This part of the report searches for the pressure that gives AlS (P6_3/mmc) a minimum direct gap of 2.328 eV, within 0.007 eV, based on calculations with rVV10 in Quantum ESPRESSO 7.5. Only the settings 0, 1.5, 3 and 6 GPa were available for the runs.

A first run was made at 0 GPa and gave 2.397 eV.

Run one used an end setting and came out too high. That leaves settings on one side only. Next is 3 GPa, which gives 2.316 eV.

Since the results at 0 GPa and 3 GPa lie on either side of the target, the next step is 1.5 GPa, which lies between them and gives 2.349 eV.

Neither 1.5 GPa nor 3 GPa meets the tolerance, although the target of 2.328 eV lies between their results and the two settings are neighbours. The closest result is 2.316 eV, from 3 GPa. Drawing a straight line between both results gives about 2.5 GPa for the target.